# Tuning the volume per atom of CaS (rock salt) by biaxial strain in the (111) plane

The aim is the biaxial strain in the (111) plane that brings the volume per atom of CaS (rock salt) to 23.75 Å³ within 0.06 Å³. The calculations use PBE in SIESTA. Calculations are available only at -1.2, 0, +1.2 and +2.4 %.

The calculation at 0 %, the starting point, gives 23.37 Å³. The value so far is too low. Since stretching a crystal usually gives it more volume, the next run used +2.4 %, which gave 24.10 Å³. A straight line through the last two runs reaches the target at about +1.2 %. The nearest available setting, +1.2 %, gives 23.74 Å³. The target of 23.75 Å³ is thus met within the tolerance, and the search stops here.